# Searching crystals that contain cadmium for a target effective electron mass

This search goes through 13 crystals that contain cadmium to find one with an effective electron mass of 0.086 mₑ within 0.010 mₑ. Candidates are calculated one by one using mBJ in VASP. We did not relax the structures with the same method. They had already been relaxed with r2SCAN.

Earlier calculations give the band gap for each of the candidates, as listed below.

\begin{tabular}{lr}
\hline
candidate & band gap (eV) \\
\hline
NaCdAgSiS4 (I-4) & 2.83 \\
CsCdCl3 (cubic perovskite) & 3.80 \\
Mg3Zn2CdO6 (Pm) & 2.87 \\
HgCdTe2 (P3m1) & 0.61 \\
MgCdSeS (Pmm2) & 2.94 \\
Li2CdSnS4 (Pmn2\_1) & 3.16 \\
ZnCdSn2As2P2 (P1) & 0.91 \\
Cd2PbTe2Se (Imm2) & 1.77 \\
Cd2SiGeO6 (P2\_1/c) & 3.60 \\
ZnCdSiGeO6 (Pc) & 3.96 \\
InCdSbS (R3m) & 0.61 \\
MgCdB4H16 (Cmm2) & 6.80 \\
YInCd2O5 (P6\_3/mmc) & 2.70 \\
\hline
\end{tabular}

For crystals that contain cadmium, earlier results suggest that the band gap and the effective electron mass rise together: a larger band gap mostly means a larger effective electron mass. The choice of candidate follows this rule.

The first candidate is MgCdB4H16, and its effective electron mass comes out as 0.809 mₑ. Too high. We pick HgCdTe2, whose band gap is smaller at 0.61 eV, and obtain 0.065 mₑ. Fitting a straight line to the last two results gives a band gap of about 0.78 eV. The best match left is ZnCdSn2As2P2 (0.91 eV), which comes out at 0.084 mₑ. Its value is close enough to 0.086 mₑ, which makes it the crystal we wanted. The search took three runs.